Finding a crystal with a target band gap among crystals of three elements

Among 14 crystals of three elements, we look for one whose band gap comes to 1.10 eV, with a tolerance of 0.20 eV. We compute the band gap candidate by candidate, using RPBE in Quantum ESPRESSO. We first relax all structures with PBEsol and then carry out the calculations on them.

Each candidate comes with a known mean atomic mass, listed in the table below.

| candidate | structure | mean atomic mass (u) |
|---|---|---|
| AlBO3 | R-3c | 17.16 |
| Mg3Te2Se | P3m1 | 67.85 |
| Si3SnO8 | P3 | 27.58 |
| Ni6Sn2B | P-62m | 66.71 |
| AlGa2P3 | I-4m2 | 43.23 |
| Ga3InN4 | P-43m | 47.50 |
| ReMoO6 | P4mm | 47.27 |
| PbTiO3 | P4mm | 60.61 |
| AlIn2As3 | P3m1 | 80.23 |
| GaInBi2 | R3m | 150.63 |
| ZrTeO | I-4m2 | 78.27 |
| MoPbS4 | Cmmm | 71.90 |
| Ge7Sn8C | F-43m | 91.88 |
| YTaO4 | C2/c | 55.64 |

Among crystals of three elements, a higher mean atomic mass mostly goes with a smaller band gap, according to earlier results. This guides which candidate I pick next.

We start with AlIn2As3, whose band gap comes out at 0.35 eV. The value falls short of the target. We therefore try Ni6Sn2B, which has a lower mean atomic mass of 66.71 u, and obtain 0.00 eV. The result for Ni6Sn2B moves away from the target, against the rule of thumb, so the mean atomic mass is not all that counts. We continue the search. Because the result is too low, we move to a lower mean atomic mass and choose Ga3InN4 (47.50 u). Its result is 1.12 eV. The result falls within the tolerance, so this is the crystal the search is after.